The target is a longitudinal speed of sound of 6.829 km/s, with a tolerance of 0.040 km/s. There are 8 crystals of three elements to choose from. We calculate them one at a time, with PBEsol in VASP.

The mean atomic mass does not need to be calculated. The table below gives it for every candidate.

\begin{tabular}{lr}
\hline
candidate & mean atomic mass (u) \\
\hline
LaOs2Si2 (I4/mmm) & 115 \\
CuAsS2 (P3m1) & 51 \\
AlCuSe2 (I-42d) & 62 \\
YPdBi (half-Heusler) & 135 \\
TaNbMo2 (P2/m) & 116 \\
NbBiO4 (I4\_1/amd) & 61 \\
ScAl2In (P4/mmm) & 53 \\
NbMnO4 (Cmmm) & 35 \\
\hline
\end{tabular}

Here is a useful pattern from earlier results. Among crystals of three elements, the longitudinal speed of sound is mostly lower when the mean atomic mass is higher. This guides the search. The first candidate is YPdBi. Its longitudinal speed of sound comes out as 3.946 km/s. This result is too low. So we pick a crystal with a lower mean atomic mass. We choose NbMnO4, whose mean atomic mass is 35 u. It gives 6.810 km/s. That is a match. The crystal meets the target of 6.829 km/s, and the search ends after two runs.